Which of these 12 crystals of space group Immm reaches a formation energy of -1.486 eV/atom, within 0.060 eV/atom? We find out by running r2SCAN in VASP on one candidate after another. Here are the candidates with their known mean atomic mass:

```
candidate,mean atomic mass (u)
Y3In2N5,56.64
Ga8Pb3,107.22
HgPb2S3,118.53
GaIn2S3,65.92
Ba3Al2Sn2,100.48
Zr4NbN5,52.78
Zr4MoN5,53.09
Hf3GaN2,105.53
Co2Ni3Si10,38.32
Zn3Se2S,64.36
Zr4HfS10,57.60
Y2ScN3,44.13
```

For crystals of space group Immm, earlier results suggest a simple rule: a higher mean atomic mass mostly means a higher formation energy. We follow it here.

Starting with Ba3Al2Sn2, we get -0.642 eV/atom. The value is too high. Going to a lower mean atomic mass, the next candidate is Zn3Se2S at 64.36 u, giving -0.566 eV/atom. Zn3Se2S does not follow the rule of thumb, as its result lies further from the target. So the mean atomic mass alone does not settle it, and we continue. Since the result is above the target, we pick Y2ScN3, with a lower mean atomic mass of 44.13 u. Result: -2.038 eV/atom. A straight line through the last two results puts the target at a mean atomic mass of about 51.72 u. Of those left, Zr4NbN5 comes nearest (52.78 u), and it gives -1.823 eV/atom. The value is too low. Going to a higher mean atomic mass, the next candidate is Zr4HfS10 at 57.60 u, giving -1.499 eV/atom. This crystal meets the target, and we stop after five runs.